**Screening crystals of space group P-42m for a target minimum direct gap**

Which of 10 crystals of space group P-42m has a minimum direct gap of 2.085 eV, within 0.100 eV? The minimum direct gap is calculated with PBE0@PBE in GPAW for one candidate at a time. Geometry relaxation was done separately, with PBE.

Known mean atomic mass for all candidates:

| candidate | mean atomic mass (u) |
|---|---|
| MgZn2SnO4 | 42 |
| Zr2HfGeO8 | 47 |
| Zr2HfGeSe8 | 89 |
| MgZn2CdO4 | 41 |
| Si6GeSn | 45 |
| Y2GaInN4 | 52 |
| Al6GaBN8 | 22 |
| Al6GaBP8 | 31 |
| Al5Ga2InN8 | 31 |
| Zr2HfGeS8 | 58 |

Earlier results for crystals of space group P-42m show that those with a higher mean atomic mass mostly have a smaller minimum direct gap. This guides the choice of candidates. Al5Ga2InN8 is calculated first: 4.225 eV. A candidate with a higher mean atomic mass should bring the value down. The next one is Zr2HfGeS8, whose mean atomic mass is 58 u, and it gives 2.642 eV. Too high. Next is Zr2HfGeSe8, with the higher mean atomic mass of 89 u, giving 2.066 eV. This is the crystal that was sought. The search ends.